For 13 crystals that contain selenium, the band gap is calculated with r2SCANh in VASP 6.6.1, candidate by candidate, until one reaches 0.438 eV within 0.090 eV. Before these calculations, all structures had been relaxed with r2SCAN+D3(BJ). For all candidates, the mean atomic mass is known beforehand:

```
candidate	structure	mean atomic mass (u)
P8TeSe11	P1	62.20
WSe2	P6_3/mmc	113.93
PtSn2Se2S4	C2/m	79.85
ZrHf2Se3S3	P3m1	86.81
Sb2Se3	R-3m	96.09
Sb2TeSe2	C2/m	105.81
HfSn2Se2S4	C2/m	78.01
InSe	P-6m2	96.90
As2Se3	Pnma	77.35
H3Se2C4NO	P-1	21.73
InSe	R3m	96.90
P8Se11O	P1	56.62
P8Se11S	P1	57.43
```

Earlier results for crystals that contain selenium show that those with a higher mean atomic mass mostly have a smaller band gap. The search uses this to choose the next candidate.

1. First calculated is HfSn2Se2S4. Its band gap comes out as 1.180 eV.
2. Since the value is above the target, a crystal with a higher mean atomic mass is chosen next. This is Sb2TeSe2, at 105.81 u, and it gives 0.429 eV.

That is within the tolerance, which ends the search with this crystal.